**What biaxial strain in the (0001) plane brings the minimum optical phonon frequency of BN (P6_3/mmc) to a target value**

To find the biaxial strain in the (0001) plane at which the minimum optical phonon frequency of BN (P6_3/mmc) comes to 30.2 cm⁻¹ (within 1.0 cm⁻¹), I ran r2SCAN+rVV10 calculations in the unnamed code. Keep in mind that calculations could only be done for -1, 0, +1 and +2 %.

I began at 0 % and got 33.5 cm⁻¹. That is too high, and one run doesn't show which way to go, so the second run is at +1 %. It gives 30.7 cm⁻¹. Close enough: the result is within tolerance, and two runs were needed in total.